Candidates are taken from 12 crystals with the wurtzite structure and calculated one by one with VASP 6.6.1 at the HSEsol level, until one has a band gap within 0.2 eV of 1.0 eV. The calculations use structures previously relaxed with PBEsol.

The following table lists the known mean atomic mass of each candidate.

| candidate | mean atomic mass (u) |
|---|---|
| AlP | 29 |
| BN | 12 |
| BeO | 13 |
| SiC | 20 |
| AlAs | 51 |
| CdO | 64 |
| TaAs | 128 |
| AgH | 54 |
| BP | 21 |
| ZnTe | 96 |
| GaP | 50 |
| ZnSe | 72 |

Trend used for selection, valid for crystals with the wurtzite structure: a higher mean atomic mass usually goes with a smaller band gap, according to earlier results.

The first candidate is AgH. Its band gap is 1.6 eV. Too high. Next candidate with a higher mean atomic mass: CdO (64 u), result 1.0 eV. This is the crystal being searched for, and the search ends.